### Picking a crystal from crystals that contain carbon by its density

Calculations with LDA in CP2K, one candidate at a time, are used to find which of 14 crystals that contain carbon has a density of 3.51 g/cm³, allowing 0.10 g/cm³. The table below lists the mean atomic mass of each candidate, which is already known.

```
candidate,mean atomic mass (u)
Mg2ZnC3N6 (C2/m),19.5
Zr6Al2CO (C2/m),62.9
Si3GeC2 (Cm),30.2
Si4GeC3 (P3m1),27.6
GeC2O6 (C222),21.4
Si2Ge3Pb2C (Cmm2),87.6
Na6TeC (P-6m2),34.7
SiC3O8 (C2),16.0
SiGe2C3 (P3m1),34.9
Si4Sn3C (Pm),60.1
Mg2Co3Ni3C2 (Pmmm),42.6
Ti2SnC (P6_3/mmc),56.6
Si3C3N8 (Pm),16.6
Cr4AlGaC2 (P-6m2),41.1
```

Earlier results for crystals that contain carbon offer a useful guide: among them, a higher mean atomic mass mostly goes with a higher density. That pattern shapes the choice of which candidate to try.

The calculation begins with Cr4AlGaC2 and returns 6.51 g/cm³. Since the value is above the target, the search moves to a crystal with a lower mean atomic mass, namely SiC3O8 (16.0 u), which gives 3.20 g/cm³. Following a straight line through the last two points leads to a mean atomic mass of about 18.4 u. The best match left is Mg2ZnC3N6, with 19.5 u, and the calculation returns 3.09 g/cm³. The result for Mg2ZnC3N6 does not follow the rule of thumb and ends up further from the target. Clearly the mean atomic mass is not everything, and the search proceeds. Since the value is below the target, the search moves to a crystal with a higher mean atomic mass, namely Si4GeC3 (27.6 u), which gives 3.62 g/cm³. The value lies above the target. A lower mean atomic mass is needed, and GeC2O6, with 21.4 u, gives 3.51 g/cm³. The result sits close enough to the target to settle the matter, and the search ends with this crystal after five runs.